Adjusting biaxial strain in the (10-10) plane to reach a set density for LiOsO3 (R-3c)

Question: at which biaxial strain in the (10-10) plane does the density of LiOsO3 (R-3c) reach 8.089 g/cm³, within 0.020 g/cm³? Answered by calculations with PBEsol in Quantum ESPRESSO. Available settings for the runs: -1.5, 0, +1.5 and +3 %. No other values can be run.

Initial setting -1.5 %. Result: 8.485 g/cm³. Value too high at this point. Because stretching a crystal usually lowers its density, the correction points toward +1.5 %. Run at +1.5 %: 8.213 g/cm³. From a linear estimate through the last two points, the target lies at about +2.9 %. The nearest setting available is +3 %, which gives 8.081 g/cm³. The target was 8.089 g/cm³, and this result is within tolerance. Done.